Which of 11 crystals that contain indium has a formation energy of -1.812 eV/atom, to within 0.100 eV/atom? The formation energy is obtained candidate by candidate from LDA calculations in the unnamed plane-wave code. From earlier calculations, the candidates have the following values of volume per atom.

| candidate | structure | volume per atom (Å³) |
|---|---|---|
| Sc2AlInO6 | R3 | 10.6 |
| GaInAs2 | P3m1 | 24.7 |
| Ga2In2Se3S | P3m1 | 24.9 |
| In2CdSiO6 | I4/m | 11.0 |
| AlGa2InBi3As | Cm | 29.8 |
| GaInTeSe2 | R3m | 23.9 |
| In2CdSnO6 | P-6m2 | 13.3 |
| In4Bi3Sb | P-43m | 35.9 |
| ScInO3 | R-3 | 11.8 |
| In2IN | P-6m2 | 26.5 |
| InAlN2 | P-3m1 | 12.2 |

For crystals that contain indium, previous results show a higher formation energy in most cases where the volume per atom is larger. This relation directs the search.

1. The first candidate is In2CdSnO6, with a formation energy of -1.559 eV/atom.
2. As the result exceeds the target, the next candidate has a smaller volume per atom. This is In2CdSiO6, at 11.0 Å³, which gives -1.804 eV/atom.

The result matches the target of -1.812 eV/atom within the tolerance, so this is the crystal that was looked for.